Using rev-vdW-DF2 in CP2K 2026.2, we determine at which biaxial strain in the (010) plane the band gap of WMo3S8 (Pmm2) comes to 0.74 eV, within 0.01 eV. Before these calculations, the structures had been relaxed with another method, PBE+D3(BJ). The runs were limited to -1.6, -0.8, 0, +0.8 and +1.6 %, and any answer has to be chosen from among these settings.

The first run, at -0.8 %, gives 0.76 eV. That lies too high. To learn which way the value moves, a second run is made at -1.6 %. It gives 0.78 eV. A straight line through the last two runs reaches the target at about 0.00 %. The nearest available setting is 0 %, which gives 0.74 eV. This is close enough to 0.74 eV to stop, after three runs in total.